At what pressure does the band gap of Sb2O5 (P2_1/c) come to 2.24 eV, to within 0.04 eV? I looked for it with HSE06@PBE, run in GPAW. The crystal structures had been relaxed beforehand with r2SCAN, a different method from the one used here. The settings available to me are 0, 2.5, 5 and 10 GPa, and nothing in between.

The first run, at 5 GPa, gives 2.13 eV. This is too low. I needed a second point to see the direction. At 0 GPa I get 1.89 eV.

Wrong direction. At 10 GPa, on the other side, the result is 2.34 eV. I ran out of settings to try. The target of 2.24 eV is bracketed by 5 GPa and 10 GPa, which sit next to each other. Neither result is close enough. The best available is 10 GPa, at 2.34 eV. Drawing a straight line between the two results, the target would fall at about 7.6 GPa.